# Selecting one of the crystals of four elements by its formation energy

This section describes how I searched 11 crystals of four elements for a formation energy of -0.721 eV/atom (within 0.050 eV/atom), computing the formation energy for each candidate in turn with LDA in SIESTA.

For reference, the candidates and their mean nearest-neighbour distance, known from earlier calculations, are:

| candidate | structure | mean nearest-neighbour distance (Å) |
|---|---|---|
| KTl2Bi3S6 | C2/m | 2.8956 |
| Hg5TeSe2S2 | R3m | 2.5991 |
| AlIn4Sb2As3 | R3m | 2.6288 |
| Sc2GaInSe6 | R3 | 2.6073 |
| InP2BrO4 | P4/mmm | 2.1263 |
| HfSi2GeO8 | P3m1 | 1.6537 |
| Mg2Cd2TeS3 | Pmmm | 2.6643 |
| NbSbP2Cl2 | P-6m2 | 2.6273 |
| Hf2Nb2MoC5 | R-3m | 2.2225 |
| Sc3AlB2N6 | Cm | 1.6993 |
| Ba3CaRu2S9 | P-3m1 | 2.5340 |

I picked the next candidate using a trend seen in earlier results for crystals of four elements, where those with a larger mean nearest-neighbour distance mostly also have a higher formation energy.

For the first candidate, Mg2Cd2TeS3, the calculation gives -0.934 eV/atom.

To raise the result, I turned to KTl2Bi3S6, which has a larger mean nearest-neighbour distance of 2.8956 Å. Its result is -0.714 eV/atom.

This crystal is therefore the one I was looking for.